Which of 10 crystals of space group R-3 has a band gap of 2.7 eV, to within 0.2 eV? The band gap is calculated for one candidate after another with SCAN in VASP 6.6.1. All structures come from an earlier relaxation with r2SCAN. The mean atomic mass is already known for each candidate and is listed below.

| candidate | mean atomic mass (u) |
|---|---|
| LaScB2O6 | 30.1 |
| La3Ir2 | 160.2 |
| LaScB2Te6 | 97.1 |
| Na3YCl6 | 37.1 |
| LaScB2Se6 | 67.9 |
| LuScB2O6 | 33.8 |
| AgNbO3 | 49.8 |
| TlMo6Se8 | 94.1 |
| La3Pt2 | 161.4 |
| LaScB2S6 | 39.8 |

Guiding the choice is a rule from earlier results for crystals of space group R-3: as mean atomic mass rises, band gap mostly falls.

A first calculation on LaScB2Se6 yields 1.8 eV. The value lies below the target. A candidate with a lower mean atomic mass is needed. AgNbO3, at 49.8 u, gives 2.6 eV. With 2.6 eV, AgNbO3 meets the target after two runs.